## ErGa3 (Cu3Au type): density of states near the Fermi level against pressure

The workflow varies the pressure for ErGa3 (Cu3Au type). It stops when the calculated density of states near the Fermi level is within 0.01 states/eV per atom of 2.18 states/eV per atom. All runs use PBEsol in the unnamed plane-wave code. Only the settings 0, 5, 10 and 15 GPa are available for runs.

A first calculation is made at 0 GPa. It returns 2.32 states/eV per atom. The first run used the setting at one end of the range, and its value is too high. Only settings on one side of it remain. The next run uses 5 GPa. It gives 2.26 states/eV per atom.

A linear estimate from the last two runs puts the target near 11.7 GPa. The closest setting that can be used is 10 GPa. It gives 2.21 states/eV per atom. Fitting a straight line to the last two runs gives an estimate of 13.0 GPa. The run is made at 15 GPa, the nearest available setting. The result is 2.18 states/eV per atom. The target of 2.18 states/eV per atom is reached within the tolerance. The search stops after four runs.